At which biaxial strain in the (001) plane does the volume per atom of Ga2S3 (Cc) reach 21.503 Å³, within 0.070 Å³? I answer this with r2SCAN calculations in the unnamed code. I could only run the calculations at -1.2, 0, +1.2 and +2.4 %.

Starting at 0 %, I get 21.968 Å³.

The last result was too high. Since stretching a crystal usually gives it more volume, the target lies toward -1.2 %, and that run gave 21.532 Å³. With 21.532 Å³ at -1.2 %, the search ends after two runs.